Calculations with PBEsol, run in VASP, are used to find the biaxial strain in the (0001) plane at which Al4CoNi3 (R-3m) has a volume per atom of 11.399 Å³ to within 0.040 Å³. Only the following settings can be calculated: -1.5, 0, +1.5 and +3 %.

First run: 11.628 Å³ at 0 %. Because stretching a crystal usually gives it more volume, a value that is too high points towards -1.5 %. That setting yields 11.379 Å³. That is close enough to 11.399 Å³, and the search finishes here. An exact value of 11.399 Å³ would lie at roughly -1.38 %, interpolated between runs.